Screening crystals that contain mercury for a target net spin moment per atom

The aim here is to find which of 8 crystals that contain mercury has a net spin moment per atom of 0.58 μB within 0.03 μB, calculating the net spin moment per atom with PBEsol in FLEUR for one candidate at a time.

The following table gathers the density of states near the Fermi level of the candidates, taken from earlier calculations.

```json
[
  {"candidate": "Mn2Ni4HgSi (R-3m)", "DOS within 0.2 eV of the Fermi level (states/eV per atom)": 0.63},
  {"candidate": "Ce3Hg (I4/mmm)", "DOS within 0.2 eV of the Fermi level (states/eV per atom)": 3.40},
  {"candidate": "MnNi2Hg (Heusler)", "DOS within 0.2 eV of the Fermi level (states/eV per atom)": 0.68},
  {"candidate": "ErYCdHg (F-43m)", "DOS within 0.2 eV of the Fermi level (states/eV per atom)": 4.60},
  {"candidate": "FeNiHgPb (P4mm)", "DOS within 0.2 eV of the Fermi level (states/eV per atom)": 0.84},
  {"candidate": "ZnCrFeHg (P4mm)", "DOS within 0.2 eV of the Fermi level (states/eV per atom)": 0.83},
  {"candidate": "PrCdHg2 (Heusler)", "DOS within 0.2 eV of the Fermi level (states/eV per atom)": 2.46},
  {"candidate": "CeHgSn (P6_3mc)", "DOS within 0.2 eV of the Fermi level (states/eV per atom)": 2.48}
]
```

Among crystals that contain mercury, a higher density of states near the Fermi level has mostly gone along with a smaller net spin moment per atom in earlier results, which served as a guide in this search.

1. Starting with Mn2Ni4HgSi, the calculation yields 0.97 μB.
2. Since the result lies above the target, the next candidate has a higher density of states near the Fermi level. It is PrCdHg2, at 2.46 states/eV per atom, and it gives 0.57 μB.

This crystal meets the target within the tolerance and ends the search.